# Candidate search by volume per atom across crystals of space group P4/mmm

This memo reports a search among 13 crystals of space group P4/mmm for one with a volume per atom of 21.9 Å³, to within 0.4 Å³. Candidates are calculated one after another with vdW-DF-C09 using SIESTA 5.4.2. Already available for all candidates is the mean atomic mass, shown below.

| candidate | mean atomic mass (u) |
|---|---|
| Mg2AgAu | 88.36 |
| Al2Pt | 83.01 |
| TiNbPb2O6 | 65.12 |
| Ba2NbPbO6 | 67.08 |
| Ba2SnPbO6 | 69.66 |
| LiSbS2 | 48.21 |
| SrHf2SnO6 | 65.93 |
| Al3Cu2Rh | 51.82 |
| Al3RhIr2 | 94.72 |
| CoCu3 | 62.39 |
| ScAlN2 | 24.99 |
| HgSnS2 | 95.86 |
| Sr2TeS | 83.72 |

As earlier results for crystals of space group P4/mmm show, a higher mean atomic mass usually means a larger volume per atom. Candidates are chosen with this in mind.

1. A first calculation for TiNbPb2O6 returns 12.8 Å³.
2. Next, HgSnS2, picked for its higher mean atomic mass of 95.86 u because the last value was too low. It returns 22.0 Å³.

That matches the target of 21.9 Å³, and the search ends after two runs.